# Finding the pressure that gives SiO2 (I-42d) a chosen Poisson's ratio

Our target is a Poisson's ratio of 0.18 for SiO2 (I-42d), with a tolerance of 0.01. The setting we vary is the pressure, and each run uses PBEsol in Quantum ESPRESSO 7.5. Only the settings 0, 2, 4 and 8 GPa can be used for runs.

The search begins with a run at 0 GPa, which gives 0.06. With the first result too low and the first setting already at the edge of the range, there is only one direction left to search. Running 2 GPa next gives 0.13. The linear estimate from the last two runs is about 3.4 GPa, so the next run is at 4 GPa, the nearest available setting. It gives 0.18. With that, the target is reached within the tolerance and the workflow stops.